This search finds the biaxial strain in the (11-20) plane for which the minimum direct gap of MgCdSeS (P3m1) equals 1.70 eV within 0.01 eV. Calculations: rSCAN, VASP. The relaxed structures come from PBE. The available settings are 0, +0.5, +1 and +1.5 %. No other settings can be run.

A first calculation at 0 % returns 1.75 eV. After a first run at the end of the range that came out too high, only one direction is left. +1 % gives 1.65 eV.

A straight line through the last two runs reaches the target near +0.50 %. The closest available setting is +0.5 %, which gives 1.70 eV. The value is close enough. The search ends after three runs.